Finding the biaxial strain in the plane normal to [001] that gives TlPO4 (Cmcm) a target volume per atom

The question is which biaxial strain in the plane normal to [001] brings the volume per atom of TlPO4 (Cmcm) to 13.12 Å³ within 0.03 Å³. I calculate this with PBEsol in the unnamed plane-wave code. The available settings are -3.82, -0.46, 0 and +3.14 %, and I have no runs between them.

At 0 %, the first result is 13.18 Å³. The last result was too high. Since stretching a crystal usually gives it more volume, the target lies toward -3.82 %, and that run gave 12.59 Å³. A straight line through the last two runs reaches the target at about -0.39 %. The nearest available setting is -0.46 %, which gives 13.10 Å³. This result is within the tolerance, which ends the search after three runs.

The following table gives every run from the steps above, listed in the order I ran them.

```
strain (%),volume per atom (Å³)
0,13.18
-3.82,12.59
-0.46,13.10
```